For AuSn (NiAs type), the task is to find the strain along [1-100] under uniaxial stress at which the uniaxial stress comes to −0.457 GPa, give or take 0.050 GPa. The runs were done with PBE in VASP. Keep in mind that we can only run the calculations at -2, -1, +1 and +2 %, so the answer has to be one of those settings.

At +2 %, the starting point, the result is 0.476 GPa. The current result is too high, and more stretching needs more tensile stress. Putting those two together, the next setting to try was −1 %. It gave −0.181 GPa.

If the value changed linearly, the target would be reached near −2.3 %. So the next run is at −2 %, the nearest setting available, giving −0.450 GPa. This result is within the tolerance, which ends the search.